The task: find, among 13 crystals that contain yttrium, one with a Debye temperature of 133.4 K, to within 10.0 K. Each candidate is calculated separately with MACE-MPA-0 in MACE.

From earlier calculations, the volume per atom of each candidate is known:

```json
[
  {"candidate": "YScInN3", "structure": "Imm2", "volume per atom (Å³)": 13.1},
  {"candidate": "RbCaYTe3", "structure": "Cmcm", "volume per atom (Å³)": 39.6},
  {"candidate": "Y3Sc4InN8", "structure": "Pm", "volume per atom (Å³)": 12.9},
  {"candidate": "Y2TaSbO8", "structure": "Cm", "volume per atom (Å³)": 13.5},
  {"candidate": "YSc2AlN4", "structure": "P1", "volume per atom (Å³)": 12.0},
  {"candidate": "YCo4Ni", "structure": "Cmmm", "volume per atom (Å³)": 13.9},
  {"candidate": "Y2Sc2AlN5", "structure": "R3m", "volume per atom (Å³)": 12.2},
  {"candidate": "YNbO4", "structure": "Pmc2_1", "volume per atom (Å³)": 12.8},
  {"candidate": "Y2O3", "structure": "P2_1/m", "volume per atom (Å³)": 14.1},
  {"candidate": "YSc4N5", "structure": "C2/m", "volume per atom (Å³)": 12.2},
  {"candidate": "Y2ScAlO6", "structure": "Cm", "volume per atom (Å³)": 14.2},
  {"candidate": "LuYNb2O8", "structure": "P1", "volume per atom (Å³)": 12.3},
  {"candidate": "Y6TaNbO14", "structure": "C2/m", "volume per atom (Å³)": 13.6}
]
```

Among crystals that contain yttrium, earlier results link volume per atom and Debye temperature: those with a larger volume per atom mostly have a lower Debye temperature. This helps us pick.

For YCo4Ni, the first candidate, the Debye temperature is 398.8 K. This is too high. So the next crystal should have a larger volume per atom. We take Y2O3, with volume per atom 14.1 Å³. It gives 360.2 K. The result is above the target. Next: a crystal with a larger volume per atom, namely Y2ScAlO6 (14.2 Å³). Result: 433.1 K. The result for Y2ScAlO6 moved away from the target. This goes against the rule of thumb. So volume per atom is not all that counts. The search goes on. Since the result is too high, we choose a crystal with a larger volume per atom. This is RbCaYTe3, at 39.6 Å³. Its result is 130.0 K. This is the crystal we wanted. It took four runs.